Which of the crystals that contain lithium reaches the wanted maximum zone-centre phonon frequency without LO shift

Target: a maximum zone-centre phonon frequency without LO shift of 480 cm⁻¹ ± 30 cm⁻¹, among 13 crystals that contain lithium. Each maximum zone-centre phonon frequency without LO shift is calculated individually with PBEsol in VASP.

Known values of the mean atomic mass for the candidates:

| candidate | mean atomic mass (u) |
|---|---|
| LiAg (I4_1/amd) | 57 |
| LiCuS (half-Heusler) | 34 |
| CaLiHfNbO6 (F-43m) | 41 |
| LiAl2AgTe4 (I-4) | 85 |
| LiCdCl3 (cubic perovskite) | 45 |
| NaLiBrCl (R3m) | 36 |
| LiAlSn (half-Heusler) | 51 |
| LiCu2Sb2 (I4/mmm) | 76 |
| NaLiS2 (C2/m) | 24 |
| LiPdSn2 (Heusler) | 88 |
| LiLuO2 (I4_1/amd) | 53 |
| LiLuF4 (P2/c) | 43 |
| Li2SiO3 (Cmc2_1) | 15 |

Among crystals that contain lithium, a higher mean atomic mass has mostly gone with a lower maximum zone-centre phonon frequency without LO shift in earlier results. The search uses this to pick candidates.

The search begins with LiAg, whose maximum zone-centre phonon frequency without LO shift is 370 cm⁻¹. Too low. The next candidate, LiCdCl3, has a lower mean atomic mass of 45 u and gives 273 cm⁻¹. LiCdCl3 goes against the rule of thumb: its result is further from the target, so other factors besides the mean atomic mass matter. Since the value is too low, we choose NaLiS2, whose mean atomic mass is lower at 24 u. The result is 463 cm⁻¹. This crystal matches the target of 480 cm⁻¹, and the search ends after three runs.